Our aim is a volume per atom of 23.21 Å³ for IrSn4 (Ccce), within 0.04 Å³, by choosing the biaxial strain in the (001) plane. We find the right setting through MACE-MPA-0 calculations done with MACE. Keep in mind that runs are possible at -1.5, -0.75, 0, +0.75 and +1.5 % and at no other settings.

We start with 0 % and obtain 23.61 Å³.

The result is too high. Physics helps with the next choice here: stretching a crystal usually gives it more volume. Following this, we move to -0.75 %, which gives 23.40 Å³.

A straight line through the last two runs reaches the target at about -1.43 %. The nearest setting available is -1.5 %, which gives 23.19 Å³.

This is within the tolerance, so the search ends here.